This search runs through 16 crystals of space group Amm2, one GFN1-xTB calculation in tblite at a time, until a Debye temperature of 817.58 K, within 30.00 K, turns up. Earlier work has calculated the mean nearest-neighbour distance for all candidates. The table lists them.

```
candidate     mean nearest-neighbour distance (Å)
Al10GaInAs12                                2.416
Al4SbP3                                     2.394
B4SbP3                                      2.002
In4AsP3                                     2.587
B2PN                                        1.572
Al2Ga2AsP3                                  2.402
Al4As3P                                     2.390
GaIn3AsN3                                   2.157
B4AsP3                                      1.988
In3TlAs3P                                   2.623
Si5GeSn2                                    2.447
SiGe6Pb                                     2.524
B8SbAsP6                                    1.990
Ga4SbAsP2                                   2.476
B4BiP3                                      2.021
GeSnC14                                     1.623
```

The search draws on a trend in earlier results for crystals of space group Amm2. Those with a larger mean nearest-neighbour distance mostly show a lower Debye temperature.

We begin with SiGe6Pb, which gives 248.70 K. Since the value lies below the target, we choose B4AsP3 for its smaller mean nearest-neighbour distance, 1.988 Å. Its result is 868.52 K. A linear estimate from the last two results points to a mean nearest-neighbour distance near 2.032 Å. The closest candidate left is B4BiP3, at 2.021 Å, which yields 614.20 K. Too low. We turn to B8SbAsP6, whose mean nearest-neighbour distance is smaller at 1.990 Å, and obtain 801.31 K. This is the crystal the search is after, found after four runs.